On the biaxial strain in the (0001) plane required for a given volume per atom of Mg2AsI (P3m1)

Calculations with PBEsol, performed in VASP, are used to determine the biaxial strain in the (0001) plane at which Mg2AsI (P3m1) attains a volume per atom of 30.6 Å³, to within 0.1 Å³. The set of settings at which calculations were possible is limited to -2.25, -1.5, -0.75 and 0 %.

The starting point is 0 %, for which the calculation returns 31.2 Å³. The search has so far produced a value that is too high. As stretching a crystal usually gives it more volume, the next run is made at -0.75 %, which returns 30.9 Å³. A straight line through the last two results reaches the target at about -1.50 %. The nearest available setting is -1.5 %, which gives 30.6 Å³. The result is therefore within the tolerance, and the search concludes.